# Minimum direct gap across crystals of space group P4mm: a screening study

Among 10 crystals of space group P4mm, the search is for one with a minimum direct gap of 2.254 eV within 0.100 eV, using r2SCAN+D3(BJ) calculations in GPAW, one candidate at a time.

For each candidate, the mean nearest-neighbour distance is already known from earlier calculations:

| candidate | mean nearest-neighbour distance (Å) |
|---|---|
| MgTiO3 | 1.876 |
| MgSnO2 | 2.037 |
| Na2Ag2TeSe | 2.887 |
| Ca2H2BrCl | 2.510 |
| MgHfO3 | 2.014 |
| K2Ag2TeSe | 3.010 |
| MgGeO3 | 1.855 |
| CdSnO2 | 2.175 |
| MgTiS3 | 2.318 |
| MgTiSe3 | 2.440 |

For crystals of space group P4mm, earlier results point to a link: a larger mean nearest-neighbour distance usually comes with a smaller minimum direct gap. The search uses this as a guide.

1. The first candidate is CdSnO2, with a minimum direct gap of 1.243 eV.
2. Since the result is below the target, the next candidate has a smaller mean nearest-neighbour distance. The choice is MgGeO3 (1.855 Å), which gives 3.289 eV.
3. A straight line through the last two results puts the target at a mean nearest-neighbour distance of about 2.017 Å. Of those left, MgHfO3 comes nearest (2.014 Å), and it gives 2.985 eV.
4. This is too high, so a crystal with a larger mean nearest-neighbour distance is next: MgSnO2, with 2.037 Å. It gives 2.479 eV.

Here the screening comes to an end with no hit. The rule behind the search, together with the results so far, calls for a mean nearest-neighbour distance between 2.037 Å and 2.175 Å, and the list of untried candidates holds none in that range. With 2.479 eV, the value for MgSnO2 was the closest.